### Tuning the mean nearest-neighbour distance of BaCl2 (P-62m) by share of Ba replaced by Sr

The target is a mean nearest-neighbour distance of 3.0139 Å for BaCl2 (P-62m), with a tolerance of 0.0070 Å. The share of Ba replaced by Sr is varied between runs, each calculated with PBEsol in VASP 6.6.1. At settings other than 0, 33.3, 66.7 and 100 %, no runs could be done.

At 100 %, the first calculation yields 2.9717 Å.

Since the search began at an end of the range and the result there is too low, only one side of the range is left to examine. The calculation at 33.3 % gives 3.0629 Å.

By a linear estimate based on the last two runs, the target lies at about 69 %. The next run is therefore at 66.7 %, with the result 3.0144 Å.

With 3.0144 Å at 66.7 %, the target of 3.0139 Å is met.